## Finding the biaxial strain in the (110) plane at which MgIn4HgS8 (F-43m) reaches a set mean nearest-neighbour distance

I want the biaxial strain in the (110) plane at which MgIn4HgS8 (F-43m) has a mean nearest-neighbour distance of 2.615 Å, to within 0.002 Å. The runs are MACE-MPA-0 calculations in MACE. I can only run the calculations at 0, +1.5, +3 and +4.5 %.

At 0 % the first run gives 2.569 Å. The value so far is too low. Since stretching a crystal usually moves its atoms apart, I moved to +3 %, which gives 2.600 Å. A straight line through the last two runs reaches the target at about +4.5 %. The nearest available setting is +4.5 %, which gives 2.615 Å. That is inside the tolerance, and I need no further runs.